# Screening of crystals of three elements for a given formation energy

Objective: a formation energy of -1.488 eV/atom ± 0.050 eV/atom among 11 crystals of three elements. Method: PBEsol in GPAW 26.7.0, one candidate per run.

Values of mean atomic mass, available for all candidates, are given in the following table.

| candidate | mean atomic mass (u) |
|---|---|
| SiAs2O7 (P2_1/c) | 29.0 |
| Sc3InN4 (P4/mmm) | 38.2 |
| AlGaRu (Fdd2) | 65.9 |
| NbRhGe (half-Heusler) | 89.5 |
| CrMoN2 (Pmm2) | 44.0 |
| RuBiO3 (R3c) | 71.6 |
| CrPtTe4 (P-3m1) | 126.2 |
| Mg2PI (R3m) | 51.6 |
| HfW3O8 (C2/m) | 71.5 |
| LiMo6Se8 (R-3) | 81.0 |
| TaGe2B (P3m1) | 84.3 |

Among crystals of three elements, a higher mean atomic mass has mostly gone with a higher formation energy in earlier results, and the search uses this to choose the next candidate.

First candidate: Mg2PI. Calculated formation energy: -0.666 eV/atom. This is too high, so a crystal with a lower mean atomic mass is next: SiAs2O7, with 29.0 u. It gives -1.500 eV/atom. The search ends here with this crystal. Total: two runs.